Among 13 crystals that contain caesium, we look for one with a refractive index of 1.68, within 0.01. Each candidate is calculated in turn, using PBE in the unnamed plane-wave code.

From earlier calculations, the candidates have these values of minimum direct gap:

| candidate | structure | minimum direct gap (eV) |
|---|---|---|
| Cs2PtF6 | P-3m1 | 2.7 |
| CsCl | rock salt | 4.9 |
| Cs2SnCl6 | Fm-3m | 2.7 |
| Cs2Pb2I3Cl3 | P-4m2 | 1.9 |
| Cs2YAgF6 | Fm-3m | 3.6 |
| Cs2ZrCl6 | Fm-3m | 3.7 |
| Cs3RbPt2Cl12 | P-4m2 | 2.0 |
| CsF | rock salt | 5.6 |
| CsTlSnF6 | P3m1 | 5.0 |
| Cs4TiGeCl12 | R-3m | 2.3 |
| Cs2SiF6 | Fm-3m | 6.9 |
| Cs2Sr2I3Cl3 | P-4m2 | 4.0 |
| CsGaF4 | I-4m2 | 5.6 |

We choose with a rule drawn from earlier results for crystals that contain caesium: a larger minimum direct gap mostly means a lower refractive index. Our first choice is CsF. Its refractive index is 1.51. The value is below the target, so we turn to a crystal with a smaller minimum direct gap. For Cs2Sr2I3Cl3, at 4.0 eV, the result is 1.68. That matches 1.68 within the tolerance, so this crystal is the one sought, found after two runs.